# Dependence of the volume per atom of Sr2ZrRuO6 (I4/m) on biaxial strain in the (001) plane

The question is at which biaxial strain in the (001) plane the volume per atom of Sr2ZrRuO6 (I4/m) comes to 13.45 Å³ to within 0.03 Å³. It is answered by calculations with CHGNet 0.3.0 in the chgnet package. The available settings are limited to 0, +1.2, +2.4 and +3.6 %, and each run uses one of these.

At +2.4 % the first result is 13.87 Å³. At this stage the result is too high, and stretching a crystal usually gives it more volume. Setting +1.2 % is therefore run next. It gives 13.68 Å³.

Drawing a straight line through the two latest results puts the target near -0.3 %, so the next run is at 0 %. It gives 13.46 Å³. That lies within the tolerance, and no further runs are needed.